Here we look for a crystal among 15 crystals that contain bromine with a refractive index of 2.217, within 0.030, calculating the refractive index with PBE+D3(BJ) in VASP candidate by candidate. The table below lists the band gap of each candidate, taken from earlier calculations.

```json
[
  {"candidate": "GaSBr", "structure": "Pmmn", "band gap (eV)": 1.445},
  {"candidate": "ZnGeBr6", "structure": "R3", "band gap (eV)": 1.345},
  {"candidate": "Be2IBr3", "structure": "Cm", "band gap (eV)": 4.854},
  {"candidate": "Mg4I3Br5", "structure": "Cm", "band gap (eV)": 3.661},
  {"candidate": "Mg4I5Br3", "structure": "Cm", "band gap (eV)": 3.640},
  {"candidate": "MgB2Br8", "structure": "P-3m1", "band gap (eV)": 2.120},
  {"candidate": "Pb2I3Br", "structure": "P3m1", "band gap (eV)": 2.212},
  {"candidate": "CaBr2", "structure": "rutile", "band gap (eV)": 4.443},
  {"candidate": "KBr", "structure": "CsCl type", "band gap (eV)": 4.086},
  {"candidate": "BeBrCl", "structure": "Ima2", "band gap (eV)": 5.782},
  {"candidate": "MgCdI2Br2", "structure": "Pmm2", "band gap (eV)": 2.261},
  {"candidate": "CdBr2", "structure": "R-3m", "band gap (eV)": 2.723},
  {"candidate": "ZnSnBr6", "structure": "R3", "band gap (eV)": 1.851},
  {"candidate": "Bi2BrClO2", "structure": "Imma", "band gap (eV)": 2.321},
  {"candidate": "Au2BrCl", "structure": "I-4m2", "band gap (eV)": 1.605}
]
```

For crystals that contain bromine, earlier results point to a simple pattern: the band gap and the refractive index tend to move in opposite directions. A larger band gap mostly means a lower refractive index, and the choice follows from that. The search starts with ZnSnBr6, which gives 2.112. That is below the target. Next comes ZnGeBr6, with a smaller band gap of 1.345 eV, and it gives 2.224. The result falls within the tolerance, so this crystal is the answer and no more candidates need checking.